Which pressure gives TiCu (P4/nmm) a c-axis Drude plasma energy of 4.122 eV, to within 0.007 eV? Runs with PBEsol in Quantum ESPRESSO settle the question. Only the settings 0, 1.5, 3, 4.5 and 6 GPa are available for runs.

The search begins at 0 GPa, which gives 3.979 eV. The first value is too low, and the setting behind it already lies at the edge of the range. The remaining candidates all lie on one side, and 1.5 GPa comes next. It yields 4.039 eV. Drawing a straight line through the last two results puts the target near 3.6 GPa. The run at 3 GPa, the nearest setting, gives 4.050 eV. The direction is right and the step too small. A run at 4.5 GPa, further on, gives 4.082 eV. A linear estimate from the last two runs points to about 6.4 GPa. You take the closest setting, 6 GPa, and get 4.125 eV. This lies within the tolerance, so the search stops.